The question here is which biaxial strain in the (100) plane brings the mean nearest-neighbour distance of HfSnP2I2 (Pm) to 2.661 Å, with a tolerance of 0.001 Å. The runs were done with PBE+D3(BJ) in VASP. Only the settings -3, -2, -1 and 0 % are available for runs.

Our first run is at 0 %. It yields 2.682 Å. Because stretching a crystal usually moves its atoms apart, a value that is too high calls for -1 % next. This run gives 2.675 Å. From the last two runs, a linear estimate places the target at about -3.0 %. At -3 %, the nearest available setting, we obtain 2.661 Å. That is close enough to the target of 2.661 Å, and the search stops.